This section describes a search among 14 crystals of space group Amm2 for an effective electron mass of 1.016 mₑ, with a tolerance of 0.030 mₑ. Calculations are performed with PBEsol in VASP 6.6.1, one candidate at a time. Below, each candidate is listed with its minimum direct gap from earlier calculations.

| candidate | minimum direct gap (eV) |
|---|---|
| MgTiGeO5 | 2.91 |
| KSn2BiO6 | 2.15 |
| KZr2BiO6 | 3.91 |
| Li8GeSnO8 | 3.21 |
| Ta3NbO10 | 2.72 |
| SrTi2SnO6 | 1.88 |
| MgZn2CdSe4 | 1.19 |
| NaLiTa2O6 | 2.80 |
| TiSnO3 | 1.86 |
| Mg4Te2SeS | 1.71 |
| Mg4H7F | 4.56 |
| In2BrCl | 1.07 |
| Sc2Al3GaN6 | 1.65 |
| ZnCdSn4O10 | 0.85 |

Earlier results for crystals of space group Amm2 show that those with a larger minimum direct gap mostly have a larger effective electron mass. This is used to guide the choice of candidates. A first calculation is made for ZnCdSn4O10, yielding 0.196 mₑ. A larger minimum direct gap is sought in the next candidate because the last result lies below the target. This leads to KZr2BiO6, with 3.91 eV, which gives 1.001 mₑ. The target is thereby met within the tolerance, and this crystal is taken as the one looked for.